## Biaxial strain in the (0001) plane as a means of setting the volume per atom of NiCu3 (R-3m)

The aim is to determine the biaxial strain in the (0001) plane for which NiCu3 (R-3m) attains a volume per atom of 11.258 Å³, within a tolerance of 0.020 Å³. The calculations are carried out in the chgnet package with CHGNet 0.3.0. Calculations are available only at the following settings: -2, -1, 0, +1 and +2 %.

Starting at 0 %, the value obtained is 11.520 Å³. So far the result is too high. It is known that stretching a crystal usually gives it more volume. The search therefore moves to -1 %, which yields 11.389 Å³. A straight line through the last two runs reaches the target at about -2.0 %. The nearest available setting is -2 %, which gives 11.252 Å³. The result is within the tolerance, so no further run is needed. In total, three runs were made.